The task: among 15 crystals of the CsCl type, find one with a bulk modulus of 61 GPa, within 8 GPa. Each candidate is calculated in turn with SevenNet-l3i5 in SevenNet 0.13.0. Earlier calculations give the mean nearest-neighbour distance of each candidate. The table lists them.

\begin{tabular}{lr}
\hline
candidate & mean nearest-neighbour distance (Å) \\
\hline
SrMg & 3.63 \\
InPd & 2.87 \\
AlNi & 2.50 \\
YIn & 3.27 \\
FeSi & 2.40 \\
TaNb & 2.88 \\
FeCo & 2.46 \\
AlIr & 2.61 \\
GaRu & 2.63 \\
CoSn & 2.73 \\
ScRu & 2.78 \\
AlCo & 2.47 \\
CuIr & 2.58 \\
SrCd & 3.53 \\
LuAu & 3.06 \\
\hline
\end{tabular}

A rule from earlier results applies to crystals of the CsCl type. Those with a larger mean nearest-neighbour distance mostly have a lower bulk modulus. So the mean nearest-neighbour distance guides the choice. First up: SrCd, with a bulk modulus of 23 GPa. Below target, so the search turns to a smaller mean nearest-neighbour distance. YIn has 3.27 Å and gives 58 GPa. That is close enough to 61 GPa. The search ends after two runs.